Using PBE+D3(BJ) in VASP, we look for the biaxial strain in the (0001) plane that brings the density of WMoSe4 (P-3m1) to 8.261 g/cm³, within 0.010 g/cm³. Calculations are available at 0, +0.5, +1 and +1.5 % and at no other settings.

At 0 %, the first run gives a value of 8.325 g/cm³. We know that stretching a crystal usually lowers its density. With the current value too high, this points to +1 % as the next setting, which gives 8.193 g/cm³. From the last two runs, a linear estimate gives about +0.48 %. The run at +0.5 %, the nearest setting available, yields 8.258 g/cm³. That is close enough to 8.261 g/cm³, and no further runs are needed.